Tuning the lattice parameter c of ScCu2 (I4/mmm) by pressure

To find the pressure at which ScCu2 (I4/mmm) had a lattice parameter c of 8.35 Å, within 0.01 Å, a series of PBE calculations was run in Quantum ESPRESSO. Runs could be performed only at 0, 2.5, 5 and 10 GPa.

A first run was made at 5 GPa and gave 8.26 Å. The result up to this point had been too low. As pressure usually shortens the lattice parameters, 2.5 GPa lay on the side that should correct this, and it gave 8.30 Å. A linear estimate from the last two runs put the target at about -0.6 GPa, so the next run was made at the nearest available setting, 0 GPa. It gave 8.35 Å. That value was close enough to 8.35 Å, and no further runs were made. In total the search took three runs.